Search for the strain along [110] under uniaxial stress that gives ZnS (zinc blende) a target volume per atom

For ZnS (zinc blende), the strain along [110] under uniaxial stress is varied until the volume per atom equals 19.334 Å³ within 0.010 Å³. All runs use PBEsol in GPAW. Calculations are possible at -1, 0, +1 and +2 % and at no other setting.

First, 0 % is tried, giving 19.193 Å³.

So far the result is too low. It is known that stretching a crystal usually gives it more volume. The next setting was therefore +2 %, which gave 19.340 Å³.

This is close enough to the target. The search was completed in two runs.